Among 11 crystals of space group C2/m, we look for one with a mean nearest-neighbour distance of 2.6942 Å, to within 0.0300 Å. Each candidate is calculated in turn with PBEsol, using VASP. We already know the mean atomic mass of all candidates, as follows.

| candidate | mean atomic mass (u) |
|---|---|
| Li2CO3 | 12.3 |
| NbVC2 | 42.0 |
| LaAg2PS4 | 64.2 |
| La3Sc2N5 | 57.7 |
| Cs3P2BrCl8 | 58.9 |
| TiAl6W | 49.2 |
| Co5Ir | 81.1 |
| ZrHfV4N6 | 46.5 |
| Ni4Pt | 86.0 |
| Al2InN3 | 35.1 |
| TiW4 | 156.6 |

In earlier results for crystals of space group C2/m, the mean atomic mass and the mean nearest-neighbour distance mostly rise together: a higher mean atomic mass tends to come with a larger mean nearest-neighbour distance. This informs which candidate we take.

The search begins with Li2CO3, whose mean nearest-neighbour distance turns out to be 1.5453 Å.

The value falls short, so we go to TiW4, whose mean atomic mass of 156.6 u is higher. We obtain 2.7056 Å.

This is the crystal we were looking for, and the search ends here.